Which of 12 crystals that contain magnesium has a maximum zone-centre phonon frequency without LO shift of 590.93 cm⁻¹, within 20.00 cm⁻¹? To answer this, the maximum zone-centre phonon frequency without LO shift was calculated one candidate at a time using SevenNet-0 in SevenNet 0.13.0. The table below gives the mean nearest-neighbour distance for each candidate, taken from earlier calculations.

```
candidate     structure  mean nearest-neighbour distance (Å)
MgCd2CoO4          P3m1                                2.061
MgAu2       cubic Laves                                2.914
Mg3Bi2            Pn-3m                                2.972
MgHfO3             C2/m                                1.971
Ba2MgS3             P-6                                2.621
MgZrNi2Sb2          R3m                                2.634
MgGa2N2F2         F-43m                                1.975
MgSiO3             Imm2                                1.819
MgZnF4             Cmmm                                2.028
Mg4CdS5             R3m                                2.475
MgGeN2            I-42d                                1.942
Mg6ZnS7            R-3m                                2.600
```

Since earlier results for crystals that contain magnesium show that a larger mean nearest-neighbour distance generally comes with a lower maximum zone-centre phonon frequency without LO shift, this was used as a guide in the search.

1. Starting with Mg6ZnS7, the maximum zone-centre phonon frequency without LO shift comes out as 317.97 cm⁻¹.
2. The value is below the target, so the search moves to a candidate with a smaller mean nearest-neighbour distance. This is MgCd2CoO4, whose mean nearest-neighbour distance is 2.061 Å, and it gives 528.00 cm⁻¹.
3. From a linear estimate based on the last two results, the target lies at a mean nearest-neighbour distance of about 1.900 Å. I therefore chose MgGeN2, the nearest remaining candidate with 1.942 Å, which gives 699.88 cm⁻¹.
4. The last two results give a straight line that reaches the target at a mean nearest-neighbour distance of roughly 2.017 Å, and MgZnF4, whose mean nearest-neighbour distance of 2.028 Å is nearest among those left, gives 483.80 cm⁻¹.
5. A linear estimate from the last two results places the target near a mean nearest-neighbour distance of 1.985 Å. Among the candidates left, MgGa2N2F2 is closest at 1.975 Å, and its result is 589.65 cm⁻¹.

That is within the tolerance, which identifies this crystal as the one being searched for.